Finding the share of Hf replaced by Ti at which HfO2 (P4_2/nmc) reaches a target lattice parameter a

The exercise asked at which share of Hf replaced by Ti the lattice parameter a of HfO2 (P4_2/nmc) reached 3.449 Å, within 0.010 Å. Calculations with PBE in VASP were used to answer it. Runs could be carried out only at 0, 25, 50, 75 and 100 %, so the search was restricted to these settings.

Starting at 50 %, we found 3.516 Å. Too high, but one run alone did not reveal which way to move. A run at 100 % followed and gave 3.394 Å. Drawing a straight line through the last two results, we estimated the target at about 77 %. We ran at 75 %, the nearest available setting, and obtained 3.450 Å. This fell within the tolerance, so the search was complete after three runs.